# Target band gap in crystals of space group P31m that contain sulfur

We search 12 crystals of space group P31m that contain sulfur for a band gap of 2.3 eV, within 0.1 eV. One candidate is calculated at a time, with PBE in GPAW. The crystal structures were relaxed with PBEsol before these calculations.

The mean atomic mass is already known for each candidate:

| candidate | mean atomic mass (u) |
|---|---|
| Hg6Te3SeS2 | 144.1 |
| Mg3ZnCd2Se3S3 | 58.0 |
| Ga2InCu3Se3S3 | 64.8 |
| Mg3Zn2CdSe3S3 | 54.1 |
| Mg3TeS2 | 44.1 |
| GaIn2Cu3Se3S3 | 68.6 |
| Cd6Te3SeS2 | 100.0 |
| Mg3SeS2 | 36.0 |
| Cd3SeS2 | 80.1 |
| Zn6Te3SeS2 | 76.5 |
| Mg3Zn6Cd3Se11S | 71.0 |
| Pb3SeS2 | 127.4 |

The search relies on a rule for crystals of space group P31m that contain sulfur. From earlier results, those with a higher mean atomic mass mostly show a smaller band gap.

1. The first candidate is Mg3SeS2. Its band gap comes out as 3.2 eV.
2. The result is above the target. Next is Ga2InCu3Se3S3, whose mean atomic mass is higher, at 64.8 u. It gives 0.0 eV.
3. A straight line through the last two results points to a mean atomic mass of about 44.1 u. So Mg3TeS2, with 44.1 u, is next. This gives 2.3 eV.

This is the one that was looked for. The search stops after three runs.